The task is to find, among 15 films with (010) faces, a crystal with an ionisation energy of 7.621 eV. The tolerance is 0.100 eV. The calculations use HSE06 in VASP, one candidate at a time.

For each candidate, earlier calculations provide the band gap. The table collects these values.

| candidate | crystal structure | film | band gap (eV) |
|---|---|---|---|
| Mg2CdSe3(010) | Cc | 6.3 Å | 3.18 |
| Mg2CdSeS2(010) | Cmc2_1 | 10.7 Å | 3.38 |
| HfO2(010) | Pnma | 9.9 Å | 5.36 |
| Al3Ga3Sb2As3P(010) | Cm | 18.4 Å | 1.34 |
| Sr2ZnBiP(010) | P2_1/m | 6.7 Å | 1.18 |
| GaHO2(010) | Pnma | 7.4 Å | 4.37 |
| Al2BAs3(010) | Imm2 | 5.7 Å | 0.68 |
| Ga2O3(010) | Pbcn | 10.0 Å | 2.71 |
| SrW2O6(010) | C2/m | 17.6 Å | 2.62 |
| BaMgF4(010) | Cmc2_1 | 21.9 Å | 8.57 |
| ZnGaAgSe3(010) | Cm | 10.0 Å | 2.33 |
| NbAlO4(010) | P2_12_12 | 4.9 Å | 4.18 |
| SrZnO2(010) | Pnma | 8.3 Å | 2.94 |
| CdGeN2(010) | Pna2_1 | 13.7 Å | 2.17 |
| CaAl2O4(010) | P2_1/m | 9.4 Å | 5.34 |

We use a rule from earlier results for films with (010) faces. In these crystals, the ionisation energy mostly rises with the band gap. So a larger band gap points to a higher ionisation energy.

Mg2CdSe3(010) is the first candidate. It gives an ionisation energy of 6.533 eV.

This is below the target. A larger band gap should help. GaHO2(010) has a band gap of 4.37 eV, and its result is 7.726 eV.

A linear estimate suggests a band gap of about 4.27 eV. No remaining candidate is closer to this than NbAlO4(010), at 4.18 eV. The calculation gives 7.609 eV.

The value meets the target of 7.621 eV. The search ends with this crystal.